The task is to find the biaxial strain in the (100) plane at which Cd8Te6SeS (Pmm2) has a volume per atom of 31.492 Å³. A result within 0.040 Å³ counts. We use Stillinger-Weber in LAMMPS. Runs are possible at -1, -0.5, 0, +0.5 and +1 %, and at no other setting.

We begin with a run at 0 %. It returns 31.880 Å³. So far the value is too high. Since stretching a crystal usually gives it more volume, the search moves to -1 %. That run gives 31.489 Å³.

The result lies within the tolerance. The search is over after two runs. An interpolation between runs puts exactly 31.492 Å³ at roughly -0.992 %.